# Dependence of the minimum optical phonon frequency of MgZn2O3 (P3m1) on biaxial strain in the (0001) plane

Target: a minimum optical phonon frequency of 53.8 cm⁻¹ ± 0.5 cm⁻¹ for MgZn2O3 (P3m1). Setting varied: biaxial strain in the (0001) plane. Method: rigid-ion Morse in LAMMPS 22 Jul 2025. Runs are available only at -3, -2, -1 and 0 %.

A first calculation at -3 % yields 47.0 cm⁻¹. The first result, obtained at the outermost setting, is under the target. All remaining settings therefore lie in one direction, and the next run, with -1 %, gives 54.0 cm⁻¹. This is within the tolerance, and the search ends.